**Adjusting thickness of a film with (10-10) faces to reach a set band gap for GaAs (wurtzite)**

The thickness of a film with (10-10) faces is sought at which GaAs (wurtzite) has a band gap of 1.36 eV (tolerance 0.01 eV). Runs are done with r2SCAN in the unnamed code. Runs can only be made at the following settings: 7, 10.5, 14 and 17.5 Å.

A first run at 7 Å gives a value of 1.46 eV. Setting 10.5 Å was chosen next. The first run, at the end of the available range, had given a value above the target, which leaves only settings on one side. The run with 10.5 Å gives 1.36 eV. This agrees with the target within tolerance, which ends the search.